# Search among films that contain phosphorus for a given work function

Among 16 films that contain phosphorus, one with a work function of 3.86 eV, within 0.04 eV, is to be found. Candidates are calculated one at a time with PBE in Quantum ESPRESSO. The candidates and their mean nearest-neighbour distance, taken from earlier calculations:

```
candidate,crystal structure,film,mean nearest-neighbour distance (Å)
CaAg2P2(100),I4/mmm,6.3 Å,2.56
W3P2C(100),–,"9 Å, C at the surface",2.31
W3P2N(100),–,"9 Å, N at the surface",2.23
InP(001),rock salt,11.1 Å,2.72
W3SbP2(100),–,"9 Å, Sb at the surface",2.53
NbP(11-20),WC type,8.3 Å,2.49
HfMoP2(010),Imm2,5.1 Å,2.45
Zr2CoP(010),P2_1/m,7.3 Å,2.42
Sc4In2PN5(10-10),–,"11 Å, P at the surface",2.23
MoP4(001),C2/c,8.2 Å,2.24
GaP(0001),R-3m,12.9 Å,2.34
CuSnP2(110),I-42d,5.9 Å,2.31
VCoP2(11-20),P6_3/mmc,8.2 Å,2.22
Al2PN(10-10),R-3m,4.6 Å,2.01
TaVP2(010),Imm2,6.6 Å,2.40
MnP(001),Pnma,11.7 Å,2.27
```

Previous results for films that contain phosphorus indicate that a larger mean nearest-neighbour distance mostly comes with a smaller work function. Candidates were chosen with this in mind. A first calculation, for HfMoP2(010), gives 4.34 eV. The value lies above the target. A larger mean nearest-neighbour distance is therefore sought, and CaAg2P2(100), at 2.56 Å, gives 3.86 eV. This crystal meets the target. The search was completed in two runs.